We seek the biaxial strain in the (11-20) plane at which the density of Al2O3 (R-3c) comes to 4.01 g/cm³, within 0.01 g/cm³. Each run is a calculation with OFR2 in VASP. Only the settings -0.75, 0, +0.75 and +1.5 % can be computed.

The search starts at 0 %, where the value is 3.96 g/cm³.
At this stage the value is too low. Because stretching a crystal usually lowers its density, the search moves to -0.75 %. The result is 4.01 g/cm³.
The result falls within the tolerance around the target. The search is complete after two runs.